Calculations with r2SCAN, run in VASP, are used to find the thickness of a film with (010) faces that gives Nb3CN2 (Amm2) a mean nearest-neighbour distance of 2.0633 Å within 0.0030 Å. The available settings are limited to 4.6, 9.1, 13.7 and 18.3 Å, and no runs can be made at other values.

The first run, at 4.6 Å, gives 2.0150 Å.

Since the first run was made at an extreme setting and returned a value that was too low, the search can continue in one direction only. The next run used 13.7 Å and gave 2.0619 Å. This value meets the tolerance, and no further runs are needed.